The question is at which thickness of a hydrogen-capped film with (100) faces the minimum direct gap of Si3Sn (Pmn2_1) reaches 2.0 eV, within 0.1 eV. Calculations with WC in SIESTA answer it. Calculations are available only at 4, 6, 8.1 and 10.1 Å, so the answer must be chosen from these settings.

At 6 Å, the starting point, the result is 1.4 eV. The value is below the target. As a single point gives no direction, the next run is at 8.1 Å, which yields 1.1 eV. The change took the value further from the target, so the next setting, 4 Å, lies on the other side. It yields 2.0 eV. This meets the target of 2.0 eV within the tolerance, and no further runs are needed.